Calculations with PET-OMAD-S in UPET 0.3.1 serve to locate the biaxial strain in the (100) plane at which HfNb2VN4 (P2/m) reaches a volume per atom of 10.31 Å³, within 0.01 Å³. The available settings were limited to -1.6, -0.8, 0, +0.8 and +1.6 %.

With the setting at 0 %, the first result is 10.27 Å³. It is known that stretching a crystal usually gives it more volume. With the current value too low, this points to +1.6 %, and the result there is 10.40 Å³. Drawing a straight line through the last two results puts the target at about +0.49 %. Of the available settings, +0.8 % is nearest, and it gives 10.34 Å³. Between 0 % and +0.8 %, two neighbouring settings, the result passes through 10.31 Å³, but neither one lies within the tolerance. The nearest result is 10.34 Å³ for +0.8 %. A straight line between them would reach the target at roughly +0.46 %.

The table that follows gives every run in the sequence in which it was carried out.

```json
[
  {"strain (%)": 0, "volume per atom (Å³)": 10.27},
  {"strain (%)": 1.6, "volume per atom (Å³)": 10.40},
  {"strain (%)": 0.8, "volume per atom (Å³)": 10.34}
]
```